There are 9 crystals of space group I-4m2. We need one with a minimum optical phonon frequency of 91 cm⁻¹ within 3 cm⁻¹. Each candidate is run separately with PET-OMat-S in UPET 0.3.1. Bulk modulus for each candidate, known from earlier calculations:

| candidate | bulk modulus (GPa) |
|---|---|
| TaAlGa2 | 133.0 |
| In5SbAs4 | 45.6 |
| Ga2InAs2P | 59.5 |
| CoCuRhMo | 221.1 |
| Cd2HgSe2S | 45.5 |
| Ge2Sn3C | 57.9 |
| GaB2SbAs2 | 88.0 |
| MgZn2SeS2 | 59.5 |
| AlGa2P2N | 95.2 |

Earlier results for crystals of space group I-4m2 show that a higher bulk modulus mostly goes with a higher minimum optical phonon frequency. This guides the choice. TaAlGa2 is calculated first and gives 98 cm⁻¹. Too high. Next is a crystal with a lower bulk modulus: AlGa2P2N, at 95.2 GPa. It gives 115 cm⁻¹. The run on AlGa2P2N did not follow the bulk modulus trend. The result moved away from the target. The search goes on. Since the value exceeded the target, the next candidate had a lower bulk modulus. This was Ga2InAs2P (59.5 GPa), which gave 56 cm⁻¹. A straight line through the last two results puts the target at a bulk modulus of about 80.7 GPa. Of those left, GaB2SbAs2 comes nearest (88.0 GPa). It gives 93 cm⁻¹. The target was 91 cm⁻¹. This crystal meets it, so the search stops.